Which of 11 films that contain copper has an electron affinity of 4.489 eV, within 0.100 eV? We calculate the electron affinity for one candidate at a time with PBEsol in Quantum ESPRESSO.

Each candidate's band gap has been calculated before, and the values are gathered here.

\begin{tabular}{lrrr}
\hline
candidate & crystal structure & film & band gap (eV) \\
\hline
Ga2CuAgO4(11-20) & P-6m2 & 6.0 Å & 0.535 \\
TaCuO3(11-20) & R-3c & 10.3 Å & 1.272 \\
CuCl(10-10) & wurtzite & 12.9 Å & 1.123 \\
CuBS2(110) & I-42d & 7.0 Å & 1.414 \\
Li9CuO5(311) & – & 14 Å, Cu at the surface & 1.928 \\
LiCuBr2(100) & Pmn2\_1 & 8.0 Å & 2.077 \\
CsRb3CuIrC4(11-20) & P3m1 & 5.5 Å & 0.442 \\
CuAgS(010) & Pnma & 4.0 Å & 2.353 \\
GaCu2BSe4(100) & I-4 & 10.8 Å & 0.289 \\
Cu2BrCl(010) & Pmc2\_1 & 19.9 Å & 0.787 \\
InCuTe2(110) & I-42d & 6.5 Å & 0.230 \\
\hline
\end{tabular}

The choice is guided by earlier results for films that contain copper: those whose band gap is larger mostly have an electron affinity that is smaller. Starting with LiCuBr2(100), the calculation gives 3.092 eV. The value falls short, so we move to TaCuO3(11-20), with a smaller band gap of 1.272 eV, and obtain 4.497 eV. So this crystal is the one sought, found in two runs.